For Si3Sn2C (P3m1), the pressure is sought at which the volume per atom comes to 20.4 Å³ within 0.2 Å³. The runs use PBEsol in GPAW. Calculations are available only at the following settings: 0, 2, 4 and 8 GPa.

The search begins at 4 GPa, with a result of 19.6 Å³.

Because pressure lowers the volume per atom and the value so far is too low, 2 GPa is the setting to try next. It gives 20.3 Å³.

This is within the tolerance, which ends the search after two runs.